Calculations with PET-OMat-S in UPET 0.3.1 are used to locate the pressure at which the volume per atom of CaRuSeO2 (P4/mmm) equals 15.03 Å³ to within 0.09 Å³. Runs are available only at 0, 5, 10 and 15 GPa.

We begin at 5 GPa and obtain 15.60 Å³.

The current value is too high, and pressure lowers the volume per atom. This points to 10 GPa as the next setting. It gives 15.04 Å³.

This is within the tolerance, and the search ends.